## The strain along [001] under uniaxial stress at which Be4CdTe5 (I-4m2) has the wanted transverse strain

I looked for the strain along [001] under uniaxial stress at which the transverse strain of Be4CdTe5 (I-4m2) hits 0.288 % (tolerance 0.050 %), using r2SCAN in the unnamed code. Runs are only available at -1.6, -0.8, +0.8 and +1.6 %.

A first run at -1.6 % gives 0.521 %. So far the result is too high. Because a crystal that is stretched in one direction usually shrinks across it, the setting moves to +0.8 %, which gives -0.249 %.

The last two runs, joined by a straight line, put the target near -0.87 %. The closest available, -0.8 %, gives 0.256 %. Close enough to 0.288 %, so that ends the search after three runs.